Matching a desired width of the top valence band across crystals with the zinc-blende structure

To find which of 9 crystals with the zinc-blende structure reaches a width of the top valence band of 4.30 eV within 0.10 eV, the candidates are calculated one after another with the unnamed code at the PBEsol level. The table below lists the volume per atom of each candidate, taken from earlier calculations.

| candidate | volume per atom (Å³) |
|---|---|
| ZnTe | 27.9 |
| GaN | 11.4 |
| CdSe | 28.1 |
| LiF | 10.0 |
| BN | 5.9 |
| RbBr | 55.7 |
| BiB | 20.3 |
| AgI | 33.5 |
| AlN | 10.5 |

For crystals with the zinc-blende structure, earlier results show that the volume per atom and the width of the top valence band mostly move in opposite directions, with a larger volume per atom usually coinciding with a smaller width of the top valence band, and the search made use of this.

1. Beginning with RbBr, one obtains a width of the top valence band of 0.11 eV.
2. As the result falls short of the target, the search turns to a crystal with a smaller volume per atom, namely BiB (20.3 Å³), and obtains 4.28 eV.

As this result meets the target within the tolerance, this crystal is the one being looked for, and the search was complete after two runs.